The question addressed here is at which biaxial strain in the (001) plane the mean nearest-neighbour distance of Pt2SiGe (Pmc2_1) equals 2.4362 Å to within 0.0005 Å. Calculations with SevenNet-0 in SevenNet are used to answer it. The available runs are restricted to the settings -1, 0, +1 and +2 %.

A first calculation at +1 % gives 2.4324 Å. It is known that stretching a crystal usually moves its atoms apart. With the present value too low, the appropriate next setting is +2 %, and it gives 2.4360 Å. The value is within the tolerance of the target, so the search stops here, after two runs in total.